Selecting one of the crystals that contain magnesium by minimum direct gap

I looked among 12 crystals that contain magnesium for a minimum direct gap of 4.674 eV, within 0.100 eV. The minimum direct gap was calculated for one candidate after another, with HSE06@PBE in GPAW 26.7.0. All calculations start from structures that I relaxed earlier with PBE.

For all candidates, the mean atomic mass was known beforehand. It is listed here.

| candidate | structure | mean atomic mass (u) |
|---|---|---|
| MgZnS2 | P3m1 | 38.45 |
| MgS | rock salt | 28.18 |
| MgSnO2 | Pm | 43.75 |
| LaLuMgO4 | I4mm | 57.45 |
| Mg2ZnCdSe4 | Pm | 67.79 |
| BaSr2MgSn2O8 | P-3m1 | 50.16 |
| Mg3HgS4 | P3m1 | 50.22 |
| MgZn3Te4 | Pmm2 | 91.36 |
| Mg2Cd3Te4S | Cm | 92.83 |
| MgSn2O3 | P3m1 | 51.62 |
| BaSrMg4As4 | P-3m1 | 62.19 |
| MgZn3O4 | Cm | 35.56 |

For crystals that contain magnesium, earlier results indicate that a higher mean atomic mass mostly goes with a smaller value of minimum direct gap, and I chose the candidates with this in mind.

1. The first candidate is MgSn2O3, and its minimum direct gap comes out as 1.583 eV.
2. That is too low, so I turned next to a crystal with a lower mean atomic mass: MgZn3O4, whose mean atomic mass is 35.56 u. It gives 2.995 eV.
3. The result lies below the target, so the next candidate was MgS, with a lower mean atomic mass of 28.18 u. Its result is 4.744 eV.

This crystal meets the target of 4.674 eV, and I ended the search here.